### Selecting from crystals that contain gallium by minimum direct gap

Among 11 crystals that contain gallium, we look for one whose minimum direct gap equals 0.52 eV to within 0.04 eV. The minimum direct gap is calculated with LDA in Quantum ESPRESSO, one candidate after another. All crystal structures had first been relaxed with PBE+D3(BJ), and the calculations were then carried out on those structures. To steer the search we use the mean atomic mass, which is already known for every candidate, as shown in the table below.

| candidate | structure | mean atomic mass (u) |
|---|---|---|
| GaInSeS | Cm | 73.89 |
| Ga8Te3Se3S2 | Pm | 77.60 |
| GaCuBr4 | P2/m | 75.48 |
| Ga3InTeSe3 | P3m1 | 86.06 |
| GaS | R3m | 50.89 |
| Ga4Se3S | R3m | 68.48 |
| Ga6In2TeSe7 | P3m1 | 83.02 |
| GaSe | P6_3mc | 74.35 |
| AlGaIn4Se3S3 | Cm | 74.09 |
| GaB3AsN3 | Cm | 27.39 |
| GaAgH4O4 | P2/m | 24.56 |

Since earlier results for crystals that contain gallium mostly pair a higher mean atomic mass with a smaller minimum direct gap, we can use the mean atomic mass to steer the search among these candidates. We start with Ga8Te3Se3S2, whose minimum direct gap comes out as 0.36 eV. As the last result is too low, we pick GaInSeS, whose mean atomic mass of 73.89 u is lower, and find 1.30 eV. A linear estimate from the last two results places the target near a mean atomic mass of 76.97 u. Among those left, GaCuBr4 comes closest with 75.48 u, and the calculation gives 0.36 eV. Since the value is too low, the search turns to a lower mean atomic mass, choosing AlGaIn4Se3S3 (74.09 u). It gives 1.27 eV. Since the result is too high, GaSe comes next. Its mean atomic mass of 74.35 u is higher. The calculation gives 0.55 eV. The search ends with GaSe, whose value of 0.55 eV meets the target after five runs.